The question is which of 9 crystals that contain titanium has a density of 5.9 g/cm³, within 0.2 g/cm³. Candidates were calculated one after another with SevenNet-l3i5 using SevenNet 0.13.0. Each candidate's mean atomic mass, known beforehand, is shown below.

| candidate | mean atomic mass (u) |
|---|---|
| SrTiO3 (I4/mcm) | 36.70 |
| KTiPBr2 (P-6m2) | 55.55 |
| TiSiN2O (P2_1) | 23.99 |
| TiNiGe (Pnma) | 59.73 |
| Ba2HfTiO6 (P4/mmm) | 59.70 |
| TiSnPb2O6 (P4/mmm) | 67.70 |
| HfTi4Nb5Si6 (Amm2) | 62.69 |
| HfTi3Si4 (Pmmm) | 54.30 |
| TiGe2SnO6 (P4/mmm) | 40.78 |

The selection was guided by earlier results for crystals that contain titanium, in which a higher mean atomic mass is mostly accompanied by a higher density.

The search was begun with SrTiO3, for which 5.0 g/cm³ was obtained. Too low a result led to the choice of a crystal with a higher mean atomic mass, namely TiGe2SnO6 (40.78 u), which yielded 5.5 g/cm³. A crystal with a higher mean atomic mass was needed after this low value, and HfTi3Si4, at 54.30 u, was calculated, giving 5.9 g/cm³. This crystal was therefore identified as the one sought, after three runs.